**Finding the biaxial strain in the (110) plane that gives Ge4SnTe2Se3 (I4mm) a set density**

We sought the biaxial strain in the (110) plane at which the density of Ge4SnTe2Se3 (I4mm) reached 6.02 g/cm³ to within 0.02 g/cm³, using r2SCAN calculations in VASP. Only the settings -2, -1, 0, +1 and +2 % were accessible to the calculations.

A first run at 0 % gave 5.78 g/cm³.
−1 % came next and gave 5.89 g/cm³. It was chosen because the value had been too low and stretching a crystal usually lowers its density.
A straight line through the last two runs reached the target at about −2.2 %. The nearest available setting was −2 %, which gave 6.01 g/cm³.
The value was within the tolerance, which ended the search.